Pressure required for a given lattice parameter a of RbGeIBr2 (P4/mmm)

The task is to determine the pressure at which the lattice parameter a of RbGeIBr2 (P4/mmm) reaches 5.4187 Å, within 0.0200 Å. This is addressed by calculations with PBE in the unnamed code. Only the following settings can be evaluated: 0, 2, 4 and 8 GPa.

An initial run is made at 0 GPa and gives 5.5657 Å. At this stage the result is too high. It is known that pressure usually shortens the lattice parameters. The search therefore moves to 4 GPa, where the value is 5.3193 Å. The linear estimate based on the last two runs is approximately 2.4 GPa. The closest setting that can be used is 2 GPa, and it yields 5.4241 Å. This satisfies the tolerance, and the search is concluded.

The runs described above are listed below in the order in which they were made.

```
pressure (GPa)   a (Å)
0               5.5657
4               5.3193
2               5.4241
```